For TaNbN2 (Amm2), the strain along [100] under uniaxial stress is varied until the volume per atom comes to 10.678 Å³ within 0.006 Å³, with each run calculated by PBE in VASP. Runs are possible only at the following settings: -1, -0.5, 0, +0.5 and +1 %.

The search begins at −0.5 %, which gives 10.709 Å³. The value so far is too high. Because stretching a crystal usually gives it more volume, the next run uses −1 %, which gives 10.678 Å³. That is close enough to 10.678 Å³, and the search stops after two runs.